Calculations at the PBEsol level in GPAW 26.7.0 were used to locate the biaxial strain in the (0001) plane at which Si3Ge (R3m) attains a volume per atom of 21.01 Å³, to within 0.05 Å³. Runs can be carried out only at -1.5, -0.75, 0, +0.75 and +1.5 %, with no intermediate settings.

At -1.5 %, the initial run returns 20.29 Å³. With the current value too low, the choice of the next setting follows from the fact that stretching a crystal usually gives it more volume. Accordingly, -0.75 % is calculated next and yields 20.53 Å³. The linear estimate based on the last two runs is about +0.75 %, and the closest setting that can be used, +0.75 %, gives 21.01 Å³. The value is within the tolerance, which ends the search.